Among 13 crystals that contain silver, a crystal with a density of 11.085 g/cm³, within 0.300 g/cm³, was sought. Candidates were calculated one after another with PET-OMAD-S in UPET. The table below gave the known mean atomic mass of each candidate.

```
candidate     structure  mean atomic mass (u)
Al3Cu2AgO6         C2/m                  34.3
LiMg2Ag3          P-3m1                  63.2
LiAgS          P4_2/mmc                  49.0
Zr4Ag4Si3Ge5       I4mm                  77.7
CdAg2GeS4        Pmn2_1                  66.1
Ag2Au              Cmcm                 137.6
AlAgAu              R3m                 110.6
GaAg2BS4            I-4                  53.1
LiAgCl2          P4/mmm                  46.4
Ag3PdSn4           P2/m                 113.1
MgZnAg6          P4/mmm                  92.1
AgHgPS3              Cc                  72.6
AlCuAg             C2/m                  66.1
```

Earlier results for crystals that contain silver had shown that those with a higher mean atomic mass mostly had a higher density. This guided the choice of candidates.

MgZnAg6 was calculated first and gave 9.334 g/cm³. A result that low called for a higher mean atomic mass. The next candidate, AlAgAu, with a mean atomic mass of 110.6 u, gave 11.175 g/cm³. This crystal met the tolerance, and the search stopped after two runs.